Calculations with PBEsol in VASP are used to find the strain along [100] under uniaxial stress that gives GaAlP2 (P-4m2) a basal-plane lattice thermal conductivity at 300 K of 50.63 W/(m K), with a tolerance of 0.20 W/(m K). Runs are available at -1.5, 0, +1.5 and +3 % and at no intermediate or further settings.

The run at 0 % is the first and gives 49.80 W/(m K). The value is below the target, and the direction of change is not yet known, so a second run is done at +1.5 %, giving 49.05 W/(m K). A straight line through the last two runs reaches the target at about −1.7 %. The nearest available setting is −1.5 %, which gives 50.69 W/(m K). Since this is close enough to 50.63 W/(m K), the search is complete.